Sought here is the biaxial strain in the (001) plane that gives Ni2Pt (P2/m) a density of 14.02 g/cm³ within 0.01 g/cm³. The values come from PBEsol in VASP. Runs are possible only at 0, +0.5, +1 and +1.5 %.

A first calculation at 0 % returns 14.28 g/cm³. It is known that stretching a crystal usually lowers its density. With the current value too high, that points to +0.5 %, and the run there gives 14.19 g/cm³. By a linear estimate, the target lies at about +1.44 %. Running at the nearest setting, +1.5 %, yields 14.01 g/cm³. This falls within the tolerance, so the search for 14.02 g/cm³ ends with three runs.